Target density among crystals of two elements

Which of 9 crystals of two elements has a density of 10.4 g/cm³, within 0.2 g/cm³? I calculate the density with r2SCAN in VASP 6.6.1, one candidate at a time. I already have the mean atomic mass for every candidate, as listed here.

| candidate | structure | mean atomic mass (u) |
|---|---|---|
| PdSe | wurtzite | 92.7 |
| CsAu | CsCl type | 164.9 |
| InAu3 | Cu3Au type | 176.4 |
| Lu2Se3 | R-3c | 117.4 |
| GeC | R3m | 42.3 |
| TiZn3 | Cu3Au type | 61.0 |
| Cu3Bi | Pmmn | 99.9 |
| GaSb | P4_2/mnm | 95.7 |
| GaSb | rock salt | 95.7 |

For crystals of two elements, a higher mean atomic mass has mostly gone with a higher density in earlier results, and this guided my choice. The first candidate is InAu3, with a density of 15.9 g/cm³. To bring the value down, I pick Cu3Bi, with a lower mean atomic mass (99.9 u), and get 10.3 g/cm³. This is the crystal I was looking for.